At which pressure does the lattice parameter a of Al2Sb4As3P3 (P3m1) reach 3.753 Å, within 0.005 Å? Calculations with PET-OMAD-S+D3(BJ) in UPET 0.3.1 answer this. We can compute the crystal only at 0, 1, 2, 3 and 4 GPa.

The first run, at 0 GPa, gives 3.780 Å.

The current value is too high. It is known that pressure usually shortens the lattice parameters, so the search shifts to 2 GPa and finds 3.726 Å.

A linear estimate from the last two results points to about 1.0 GPa. We run the closest setting, 1 GPa, and get 3.752 Å.

This result lies close enough to the target of 3.753 Å, and the search ends after three runs.